Target maximum zone-centre phonon frequency without LO shift of BeO (P4_2/mnm): determination of the required strain along [110] under uniaxial stress

At which strain along [110] under uniaxial stress does the maximum zone-centre phonon frequency without LO shift of BeO (P4_2/mnm) come to 995.6 cm⁻¹, within 0.3 cm⁻¹? This is answered by PET-MAD-S 1.6 calculations carried out in UPET. Only -2, -1, 0, +1 and +2 % are supported as settings for new runs.

A first run is made at 0 %, giving 994.8 cm⁻¹. The value is too low. To find which way to go, a run at +1 % is made, giving 990.3 cm⁻¹. Since the result moved away from the target, −1 % on the other side is taken next, with the result 996.3 cm⁻¹. The search ends without a match. The results for −1 % and 0 %, which are adjacent settings, bracket 995.6 cm⁻¹, yet both fall outside the tolerance. −1 % comes closest, at 996.3 cm⁻¹. Linear interpolation places the target at roughly −0.5 %.